We ask at which biaxial strain in the (0001) plane the mean nearest-neighbour distance of SrCaO2 (R-3m) reaches 2.4812 Å, within 0.0020 Å, and answer this with PBEsol calculations in VASP. Calculations are available only at the following settings: -2, -1, 0, +1 and +2 %.

The search opens with a run at 0 %, which gives 2.4558 Å.

The current value is too low, and the physics offers a clear guide here: stretching a crystal usually moves its atoms apart. Following this, the search turns to +2 %, where the value is 2.4800 Å.

That result is close enough to the target, so no further runs are needed. In total the search took two runs.